The target was a density of 7.606 g/cm³ for SnPb2TeS2 (Immm), within 0.020 g/cm³, reached by varying the biaxial strain in the (001) plane. The calculations used PBEsol in VASP 6.6.1. Runs were possible only at -4.5, -3, -1.5 and 0 %.

The search started at 0 %, which gave 7.316 g/cm³. The last value came out too low. As stretching a crystal usually lowers its density, the appropriate side was clear, and -1.5 % produced 7.459 g/cm³.

From a straight line through the last two points, the target lay at about -3.0 %. A run at the nearest available setting, -3 %, returned 7.600 g/cm³. The result fell inside the tolerance, so no further runs were made. The search took three runs.